Net spin moment per atom of films that contain palladium and selection of a candidate

This search concerns 9 films that contain palladium, of which one with a net spin moment per atom within 0.030 μB of 1.946 μB is to be found. Each candidate is evaluated separately in GPAW with LDA. Prior to these calculations, the structures had been relaxed using PBEsol.

The density of states near the Fermi level of each candidate is known from earlier calculations and is listed below.

```
candidate      crystal structure                     film  DOS within 0.2 eV of the Fermi level (states/eV per atom)
Ni2Pd3(111)                    –  11 Å, Ni at the surface                                                       2.02
Co2Pd3(111)                    –  11 Å, Co at the surface                                                       1.27
Fe2CoPd(110)              P4/mmm                    5.7 Å                                                       0.76
Co3Pd2Ir(100)                  –   8 Å, Ir at the surface                                                       1.35
Ni2Pd(100)                  Immm                    6.5 Å                                                       1.87
NiPd(001)                      –   9 Å, Pd at the surface                                                       1.58
CoPd(001)                      –   9 Å, Pd at the surface                                                       1.35
Ni2PdPt(001)                   –   9 Å, Pt at the surface                                                       1.65
Co2PdPt(001)                   –   9 Å, Pt at the surface                                                       1.29
```

In earlier results for films that contain palladium, the density of states near the Fermi level and the net spin moment per atom mostly move in opposite directions: a higher density of states near the Fermi level goes with a smaller net spin moment per atom. This trend is used in selecting the next candidate. NiPd(001) was calculated first and yielded 0.521 μB. To bring the value up, the next pick had a lower density of states near the Fermi level. It was Fe2CoPd(110), whose density of states near the Fermi level was 0.76 states/eV per atom, and the result was 1.951 μB. The target of 1.946 μB is thereby met within the tolerance, and this crystal is identified as the one sought.